This part of the report searches 13 crystals that contain gallium for one with an elastic constant C33 of 279.26 GPa, within 20.00 GPa, and the elastic constant C33 of each candidate is calculated in turn with r2SCAN in the unnamed plane-wave code.

Earlier calculations provide the mean nearest-neighbour distance of all the candidates, and these values are collected in the following table.

| candidate | mean nearest-neighbour distance (Å) |
|---|---|
| AlGa3In2Sb6 (P3m1) | 2.6875 |
| Th2GaH4 (I4/mcm) | 2.2228 |
| TiGa (P4/mmm) | 2.7939 |
| ScAl2GaO6 (R3) | 1.8972 |
| AlGaTeO6 (P-42_1m) | 1.9117 |
| Ga6Sb3As2P (P3m1) | 2.5012 |
| Sr2GaSbO6 (P4/mmm) | 2.0909 |
| GaNiCu (P3m1) | 2.4653 |
| Y2AlGaO6 (R3) | 1.9657 |
| GaNi5P (P4/mmm) | 2.3008 |
| Ga5AsP4 (I-4) | 2.3687 |
| AlGaCu2O4 (R-3m) | 1.8777 |
| MgGaInSe4 (R3m) | 2.5237 |

Earlier results for crystals that contain gallium show that those with a larger mean nearest-neighbour distance mostly have a lower elastic constant C33, and this trend was used to guide the choice of candidates. The first candidate is AlGaCu2O4, whose elastic constant C33 comes out as 556.92 GPa. The result is too high, which points to a larger mean nearest-neighbour distance. The next candidate is therefore GaNiCu, with a mean nearest-neighbour distance of 2.4653 Å, and it gives 279.56 GPa. This value is sufficiently close to the target, so this crystal is the one the search was aiming for.